For Al2GaInN4 (Cm), we look for the strain along [010] under uniaxial stress at which the minimum optical phonon frequency comes to 109.8 cm⁻¹, allowing 0.5 cm⁻¹ either way. We use PBEsol in VASP for each calculation. Only the settings -2.4, -1.2, 0, +1.2 and +2.4 % can be used for the runs, so we have to pick from this list.

The first run, at 0 %, gives 114.8 cm⁻¹. Since the value is too high and we do not yet know which way to go, we add a run at +2.4 %, which gives 120.2 cm⁻¹. A linear estimate based on the last two runs points to about −2.2 %. At −2.4 %, the nearest available setting, the result is 109.7 cm⁻¹. Good, that lies within the tolerance of the target value. The search ends here.